Selecting from crystals that contain aluminium by estimated Vickers hardness

Among 11 crystals that contain aluminium, we look for an estimated Vickers hardness of 4.36 GPa, allowing 0.10 GPa. Candidates are calculated one after another with PBE in CP2K 2026.2. Earlier calculations give the formation energy of each candidate, listed below.

```
candidate	structure	formation energy (eV/atom)
GaAlSb2	R3m	-0.19
AlGa2Sb3	P3m1	-0.17
Al4AsP3	P-4m2	-0.62
Al2In2Sb3As	Cmm2	-0.19
Al3SbAs2	Imm2	-0.38
Al3InP4	P-43m	-0.55
Al2AsP	P3m1	-0.58
Al4Sb3As	R3m	-0.24
Al4P3N	P-43m	-0.67
Al3Sb2As	Imm2	-0.26
Al2InAs3	P3m1	-0.40
```

For crystals that contain aluminium, earlier results suggest that the estimated Vickers hardness is mostly lower where the formation energy is higher, and the search follows this trend.

1. The first result, for Al3InP4, is 6.56 GPa.
2. To bring the value down, the search moves to a higher formation energy and takes Al3Sb2As (-0.26 eV/atom), which gives 4.96 GPa.
3. The value is above the target. The next candidate should have a higher formation energy. GaAlSb2 has -0.19 eV/atom, and it gives 4.45 GPa.

This is the crystal we were after, which completes the search.